For Zn3SnO4 (P3m1), the pressure is varied until the volume per atom equals 12.40 Å³ within 0.04 Å³. Each run is a PBEsol calculation in VASP 6.6.1. The set of permitted settings is 0, 2, 4 and 8 GPa. Runs outside this set are not possible.

The search starts at 4 GPa, which gives 12.76 Å³.
Status: too high. Because pressure lowers the volume per atom, the search moves to 8 GPa, which yields 12.38 Å³.
This satisfies the tolerance, so no further runs are needed. Total: two runs.